The aim is to find the strain along [100] under uniaxial stress that brings the density of SrZn2Ge2 (I4/mmm) to 5.943 g/cm³, within 0.006 g/cm³. This is done by a sequence of calculations with r2SCAN in the unnamed code. The settings open to calculation are restricted to -2, -1, 0, +1 and +2 %.

A first calculation is made at 0 %, giving 5.960 g/cm³.

The value obtained so far is too high. Since stretching a crystal usually lowers its density, the next run is made at +1 %, which gives 5.931 g/cm³.

The search ends without a setting that satisfies the tolerance. The target of 5.943 g/cm³ is enclosed by the results for 0 % and +1 %, two neighbouring settings, and the smaller deviation is found at +1 %, where the value is 5.931 g/cm³. Linear interpolation places the target at about +0.6 %.